# Search over strain along [111] under uniaxial stress for a target density in RuSi (P2_13)

The task was to find the strain along [111] under uniaxial stress at which the density of RuSi (P2_13) reached 8.41 g/cm³, within 0.01 g/cm³. This was determined with PBEsol calculations in GPAW 26.7.0. The calculations could be set up at -3, -1.5, 0, +1.5 and +3 % and at no other settings.

At 0 %, the initial run yielded 8.29 g/cm³.

The last result was too low. The next setting, -3 %, was chosen on the side indicated by the fact that stretching a crystal usually lowers its density. It gave 8.41 g/cm³.

The result met the target of 8.41 g/cm³ within the tolerance, so no further runs were made.